# Screening crystals that contain indium for a target formation energy

Target: a formation energy of -2.91 eV/atom, within 0.07 eV/atom, among 14 crystals that contain indium. Candidates are calculated one at a time with SCAN in VASP 6.6.1. Candidates, with mean atomic mass as already known:

| candidate | structure | mean atomic mass (u) |
|---|---|---|
| GaIn3As4 | P-43m | 89 |
| In2SbAs | P-4m2 | 107 |
| In3Sb2As | I-4m2 | 110 |
| InAgSn2 | P-6m2 | 115 |
| GaIn3Sb4 | P-43m | 113 |
| Li2InRhO4 | P-3m1 | 37 |
| AlGa2In3As6 | P31m | 80 |
| Al2In4B2Sb3As5 | Amm2 | 80 |
| GaIn2SbAs2 | Imm2 | 95 |
| AlGaInAs3 | Imm2 | 73 |
| GaIn3SbAs3 | Pm | 95 |
| NaInF4 | R-3m | 36 |
| AlInS3 | Cm | 48 |
| GaInSb2N4 | Pm | 61 |

The choice relies on earlier results for crystals that contain indium: where the mean atomic mass is higher, the formation energy is mostly higher. The search begins with AlGa2In3As6, which gives -0.35 eV/atom. Too high. Next is Li2InRhO4, with the lower mean atomic mass of 37 u, giving -1.60 eV/atom. A candidate with a lower mean atomic mass should bring the value down. The next one is NaInF4, whose mean atomic mass is 36 u, and it gives -2.87 eV/atom. This is the crystal that was sought. The search ends.